Matching a target elastic constant C11 within a set of crystals of space group R-3m

Among 11 crystals of space group R-3m, one with an elastic constant C11 within 10.0 GPa of 349.1 GPa is sought. Calculations are performed with MACE-MPA-0 in MACE for a single candidate at a time.

The volume per atom of each candidate is known from earlier calculations and is listed below.

| candidate | volume per atom (Å³) |
|---|---|
| Mg2ZnAg3 | 18.922 |
| Y4CdAgHg2 | 25.578 |
| Fe2Co4SiSb | 12.128 |
| Na3LiNb4N8 | 12.032 |
| GaIn3Cd2O8 | 13.789 |
| Ga4InN5 | 10.341 |
| FeCo2Ni4 | 11.119 |
| CoNi2RuSi8 | 13.721 |
| TiCo4Mo | 12.376 |
| TaNbGa2Fe4 | 13.209 |
| Sc3Zn2InO8 | 12.493 |

Since earlier results for crystals of space group R-3m show a lower elastic constant C11 mostly where the volume per atom is larger, the candidates are chosen with this in view. The first calculation, for Sc3Zn2InO8, gives 251.6 GPa. The value is below the target. A smaller volume per atom is therefore sought, and Ga4InN5 (10.341 Å³) is calculated next, giving 359.4 GPa. Drawing a straight line through the two most recent results, one expects the target at a volume per atom of roughly 10.547 Å³. Among those left, FeCo2Ni4 (11.119 Å³) is nearest, and its result is 344.7 GPa. It is thus the crystal that was sought, and the search ends here.